The question: at which share of Se replaced by S does the volume per atom of Al2GaInSe6 (Pm) reach 23.433 Å³, within 0.200 Å³? We answer it with PBEsol calculations in VASP. The available settings are 0, 16.7, 66.7, 83.3 and 100 %. No other values can be run.

The search begins at 100 %, where the value is 22.729 Å³.

As the first run was made at an end of the range and fell short, there is just one direction left to explore. Trying 66.7 % gives 23.900 Å³.

The last two runs define a straight line. It meets the target at roughly 80 %. At 83.3 %, the nearest setting, we get 23.312 Å³.

This is within the tolerance. The search ends after three runs.

The table sums up the runs. The rows follow the order of calculation.

```
share replaced (%)  volume per atom (Å³)
100                               22.729
66.7                              23.900
83.3                              23.312
```